The search covers 12 crystals of space group P-3m1, looking for an effective electron mass of 0.20 mₑ with a tolerance of 0.02 mₑ. Each candidate is calculated separately with r2SCAN in VASP.

For each candidate, the minimum direct gap is known from earlier calculations and appears in the following table.

```
candidate   minimum direct gap (eV)
Li2ZrN2                         2.8
Sr3HfTi2O9                      2.9
Na2PdC2                         1.1
Sr2CaTe3                        2.9
Ba3HfTi2O9                      2.7
SrAg2Se2                        1.0
CdPb2Te3                        1.2
Zr2TiO6                         2.5
La2YScO6                        2.5
Ca3HfTi2O9                      3.0
Ba2CaSn3O9                      2.1
YAl2BiO6                        2.9
```

Earlier results show a trend among crystals of space group P-3m1: the minimum direct gap and the effective electron mass mostly rise together, so a larger minimum direct gap points to a larger effective electron mass. The candidates are chosen accordingly. The search opens with Sr3HfTi2O9, at 0.66 mₑ. With the result above the target, the search moves to a smaller minimum direct gap and takes Ba2CaSn3O9 (2.1 eV), which gives 0.21 mₑ. This is the crystal that matches 0.20 mₑ, found after two runs.